### Matching a target band gap within crystals that contain oxygen

Goal: one of 16 crystals that contain oxygen with a band gap of 2.2 eV, within 0.3 eV. Candidates are calculated singly with r2SCAN+rVV10 in the unnamed code.

The mean nearest-neighbour distance of each candidate is known from earlier calculations and is listed below.

| candidate | structure | mean nearest-neighbour distance (Å) |
|---|---|---|
| ZnCd5O6 | P31m | 2.0898 |
| Cu2O | Pn-3m | 1.8314 |
| MgZn2Sn5O8 | Pmm2 | 2.0579 |
| MgSn3O4 | Amm2 | 2.0894 |
| HfSnO4 | I4_1/a | 2.0015 |
| Mg2ZnSn5O8 | Pmm2 | 2.0564 |
| CuSn3O4 | Amm2 | 2.0522 |
| La2ScAlO6 | C2/m | 2.0203 |
| Cu2O | Fd-3m | 1.8074 |
| CO2 | R-3c | 1.1601 |
| Zn2CdO3 | Cmc2_1 | 1.9981 |
| Ta2O5 | Cmmm | 1.9301 |
| LuPO4 | I4_1/amd | 1.6570 |
| Sc3O | P6_322 | 2.2393 |
| H5C4SNO4 | P-1 | 1.2064 |
| ZnCd2O3 | Cmc2_1 | 2.0311 |

For crystals that contain oxygen, earlier results link a larger mean nearest-neighbour distance to a lower value of band gap in most cases. I pick candidates with this in mind.

1. My first run is for Sc3O, and the result is 0.0 eV.
2. Too low, so I move to a smaller mean nearest-neighbour distance and pick Ta2O5 (1.9301 Å). The result is 2.7 eV.
3. The straight line through the last two results crosses the target at a mean nearest-neighbour distance near 1.9874 Å. The nearest candidate still open is Zn2CdO3, with 1.9981 Å, and its result is 0.6 eV.

No untried candidate has a mean nearest-neighbour distance in the window from 1.9301 Å to 1.9981 Å, which is where the results and the search rule point. I therefore end the search after three runs. The nearest value came from Ta2O5: 2.7 eV.